The task was to find the pressure at which the mean nearest-neighbour distance of Sr2CoWS6 (Fm-3m) reached 2.481 Å, within 0.004 Å. This was determined with PBE calculations in GPAW. Runs were possible only at 0, 2, 4 and 8 GPa.

A first calculation at 8 GPa returned 2.444 Å.

It was known that pressure usually brings the atoms closer together. As the current value was too low, the search moved to 2 GPa, which gave 2.505 Å.

A straight line through the last two runs reached the target at about 4.4 GPa. The nearest available setting was 4 GPa, which gave 2.482 Å.

This satisfied the target value, 2.481 Å, within the tolerance. The search was stopped after three runs.